### Step by step: setting the lattice parameter b of PdPbS2 (Imma) with the pressure

For PdPbS2 (Imma), we want to find the pressure at which the lattice parameter b comes to 11.833 Å, within 0.010 Å. We answer this with calculations using r2SCAN in VASP 6.6.1. The settings available to us are limited to 0, 2, 4 and 8 GPa, so the search has to stay within these values.

To start, we run the calculation at 2 GPa. It gives 11.660 Å.

The value is below the target. With only one result, we do not yet know which direction raises it, so we try 4 GPa next and get 11.726 Å.

The last two runs define a straight line, and that line reaches the target near 7.2 GPa. The closest setting on offer is 8 GPa. It gives 11.832 Å.

That result lies within the tolerance, and we can stop here. The search took three runs.